We look for a maximum zone-centre phonon frequency without LO shift of 547.73 cm⁻¹, within 20.00 cm⁻¹, among 12 crystals of space group P-4m2. The maximum zone-centre phonon frequency without LO shift is calculated with r2SCAN in the unnamed plane-wave code, one candidate at a time.

Here is the bulk modulus of each candidate, as found in earlier calculations.

```
candidate	bulk modulus (GPa)
InAuSb2	52.6
Zn2SeS	71.5
Gd2O3	112.6
AlBP2	117.0
GeSn2C	80.2
In2SbP	53.5
ZnCdO2	126.8
MgZnO2	136.9
TaNbC2	225.9
B2PN	231.1
GePb4C3	69.7
GaIn3Sb2As2	51.8
```

We can lean on earlier results for crystals of space group P-4m2. In those, crystals with a higher bulk modulus mostly had a higher maximum zone-centre phonon frequency without LO shift. The choice follows this trend. First up is In2SbP, with a maximum zone-centre phonon frequency without LO shift of 279.68 cm⁻¹. Too low. The next candidate should have a higher bulk modulus. We choose ZnCdO2, whose bulk modulus is 126.8 GPa, and get 509.77 cm⁻¹. Draw a straight line through the last two results. It reaches the target near a bulk modulus of 138.9 GPa. The closest remaining candidate is MgZnO2 (136.9 GPa), and it gives 541.22 cm⁻¹. That is close enough to 547.73 cm⁻¹. This crystal is the one we wanted.